Search for the share of Si replaced by Se that gives SiO2 (rutile) a target lattice parameter c

The question is at which share of Si replaced by Se the lattice parameter c of SiO2 (rutile) reaches 2.708 Å, within 0.006 Å. Calculations with HISS in the unnamed code answer it. Calculations can be performed at 0, 6.25, 12.5 and 25 % and at no other setting.

The first run is made at 0 %. It gives 2.651 Å.

The first run used a setting at one end of the range. Its result was too low. Only settings on one side now remain. The next run uses 6.25 %. It gives 2.683 Å.

By a straight line through the last two points, the target lies near 11.1 %. 12.5 % is the nearest setting available. It yields 2.709 Å.

The target of 2.708 Å is met within the tolerance. The search stops here.